## Ge2As2Te5 (P-3m1): finding the strain along [11-20] under uniaxial stress that gives the wanted minimum direct gap

We calculate the minimum direct gap of Ge2As2Te5 (P-3m1) with rev-vdW-DF2 in Quantum ESPRESSO at several values of the strain along [11-20] under uniaxial stress, and stop when it reaches 0.353 eV within 0.006 eV. At present the workflow accepts just the settings 0, +1, +2 and +3 %.

We start at +3 % and get 0.292 eV. At the outermost setting the first run gives a value that is too low. The remaining candidates all lie on one side, and the next run, with +1 %, gives 0.355 eV. This falls within the tolerance, which completes the search in two runs.